Out of 15 films with (110) faces, the goal is one with an ionisation energy of 5.8 eV, within 0.1 eV. Candidates are calculated one after another with PBEsol in GPAW.

Earlier calculations give the following mean nearest-neighbour distances for the candidates:

| candidate | crystal structure | film | mean nearest-neighbour distance (Å) |
|---|---|---|---|
| MgGeAs2(110) | I-42d | 8.4 Å | 2.447 |
| CaTe(110) | rock salt | 6.7 Å | 3.097 |
| BAs(110) | zinc blende | 10.1 Å | 2.037 |
| MgV2O6(110) | C2/m | 6.5 Å | 1.711 |
| MgSe(110) | zinc blende | 4.2 Å | 2.498 |
| TiO2(110) | rutile | 6.5 Å | 1.850 |
| PbTe(110) | rock salt | 13.7 Å | 3.057 |
| Zn5Se3S2(110) | – | 10 Å, S at the surface | 2.344 |
| CsLi2Cl3(110) | Cmcm | 14.6 Å | 2.506 |
| SnSeS(110) | Imma | 8.0 Å | 2.556 |
| CsNa2Bi(110) | Heusler | 11.5 Å | 3.323 |
| CsBr(110) | CsCl type | 15.0 Å | 3.643 |
| InP(110) | zinc blende | 6.2 Å | 2.526 |
| YVO4(110) | I4_1/amd | 10.1 Å | 1.799 |
| CuCl(110) | zinc blende | 9.4 Å | 2.256 |

For films with (110) faces, previous results suggest that the mean nearest-neighbour distance and the ionisation energy tend to move in opposite directions. So a candidate with a larger mean nearest-neighbour distance is likely to have a lower ionisation energy. I started with CaTe(110), which gives 3.9 eV. The result is below the target, so I moved to a crystal with a smaller mean nearest-neighbour distance, namely Zn5Se3S2(110) (2.344 Å). That gives 5.8 eV. So this crystal is the one, found after two runs.